This search concerns LiH3CO3 (Pna2_1) and its density. The target is 1.59 g/cm³, with a tolerance of 0.01 g/cm³. The setting to vary is the pressure, and the runs use PBE+D3(BJ) in the unnamed plane-wave code. The available settings are limited to 0, 1, 2 and 4 GPa.

A first calculation at 0 GPa yields 1.52 g/cm³.
At this point the value is too low. The relevant fact is that pressure raises the density. This points to 1 GPa as the next setting. The run gives 1.59 g/cm³.
The result falls inside the tolerance. The search is complete.